Screening crystals of space group I2_12_12_1 by lattice parameter a

The question is which of 10 crystals of space group I2_12_12_1 has a lattice parameter a of 5.7020 Å, within 0.0400 Å. We calculate the lattice parameter a one candidate at a time with PET-MAD-S 1.6 in UPET. The table gives the mean atomic mass of each candidate, which is known in advance.

| candidate | mean atomic mass (u) |
|---|---|
| GaCuAsBr | 72.0 |
| ZnSnAsP | 72.5 |
| CdSnAsP | 84.3 |
| InAgPBr | 83.4 |
| BeGeTeC | 55.3 |
| AlGaSbAs | 73.3 |
| ZnSiSbAs | 72.5 |
| AlCuBrN | 46.1 |
| SbNO | 50.6 |
| InCuAsCl | 72.2 |

The choice is guided by earlier results for crystals of space group I2_12_12_1, where a higher mean atomic mass usually came with a larger lattice parameter a.

We start with CdSnAsP. Its lattice parameter a is 6.0004 Å. That is too high, so we move to a crystal with a lower mean atomic mass: AlGaSbAs, at 73.3 u. It gives 5.9226 Å. Since the value is too high, we try GaCuAsBr, which has a lower mean atomic mass of 72.0 u. Result: 5.7145 Å. That matches the target of 5.7020 Å, and the search ends with this crystal.